The strain along [0001] under uniaxial stress that gives Si5Ge6Pb (P3m1) a chosen density

The target is a density of 4.33 g/cm³ for Si5Ge6Pb (P3m1), within 0.01 g/cm³. The setting to vary is strain along [0001] under uniaxial stress. Each run uses RPBE in SIESTA. The settings at which a calculation may be performed are restricted to -2, -1, 0, +1 and +2 %.

The first result is 4.39 g/cm³. It comes from the run at 0 %. So far the result was too high. It is known that stretching a crystal usually lowers its density. That pointed to +1 % as the next setting. The run gave 4.37 g/cm³. A linear estimate from the last two runs points to about +3.0 %. The run at +2 % is the nearest possible. Its value is 4.34 g/cm³. This result is within the tolerance. In total the search used three runs.